For SiC (P6_3mc), the biaxial strain in the (0001) plane is sought at which the density equals 3.23 g/cm³, within 0.01 g/cm³. Calculations with CHGNet 0.3.0, carried out in the chgnet package, provide the answer. The available settings are restricted to -1.5, -0.75, 0, +0.75 and +1.5 %, and no intermediate values can be computed.

The first run, at 0 %, gives 3.17 g/cm³. At this stage the result is too low. It is known that stretching a crystal usually lowers its density, and the search therefore moves to -0.75 %, where the value is 3.20 g/cm³. A straight line through the last two runs reaches the target at about -1.50 %. The nearest available setting is -1.5 %, which gives 3.23 g/cm³. The deviation from the target is within the tolerance, and the search ends here.